This search asks which strain along [1-100] under uniaxial stress gives Ga2SbAs (R3m) a mean nearest-neighbour distance of 2.5357 Å, with a tolerance of 0.0007 Å. The answer comes from a series of calculations with MACE-MPA-0 in MACE 0.3.16. Only -3, -2, -1 and 0 % are available as settings for the runs, and any answer must be chosen from among them.

We begin with a first run at -3 %, which gives 2.5263 Å.

With a value that is too low, we can use what physics tells us to pick the next setting. In this case stretching a crystal usually moves its atoms apart, which points toward -1 %, and that setting gives 2.5359 Å.

That result is close enough to the target, 2.5357 Å, and the search ends after two runs.

For a more precise answer, interpolation between the runs puts exactly 2.5357 Å at about -1.04 %.